Finding the strain along [100] under uniaxial stress that gives Sr2HfTiO6 (Amm2) a chosen uniaxial stress

At which strain along [100] under uniaxial stress does the uniaxial stress of Sr2HfTiO6 (Amm2) reach -4.8 GPa, within 0.7 GPa? This section answers the question with r2SCAN calculations in VASP 6.6.1. Calculations are available at -2.4, -1.2, +1.2 and +2.4 % and at no other settings.

At +2.4 %, the first run gives a value of 6.4 GPa. To correct a value that is too high, we use the fact that more stretching needs more tensile stress. This leads to +1.2 %, and the run gives 3.3 GPa.

A linear estimate from the last two runs puts the target near -1.9 %. The nearest setting we can use is -2.4 %. It gives -7.0 GPa. The last two runs define a straight line, which crosses the target at about -1.6 %. At -1.2 %, the nearest available setting, the result is -3.5 GPa. The search ends without a match. Between -2.4 % and -1.2 % the result passes -4.8 GPa, yet both values stay outside the tolerance. The best available choice is -1.2 %, which gives -3.5 GPa. A linear estimate places the target at about -1.6 %.

Here is an overview of all the runs, given in the same order as they were made.

```json
[
  {"strain (%)": 2.4, "uniaxial stress (GPa)": 6.4},
  {"strain (%)": 1.2, "uniaxial stress (GPa)": 3.3},
  {"strain (%)": -2.4, "uniaxial stress (GPa)": -7.0},
  {"strain (%)": -1.2, "uniaxial stress (GPa)": -3.5}
]
```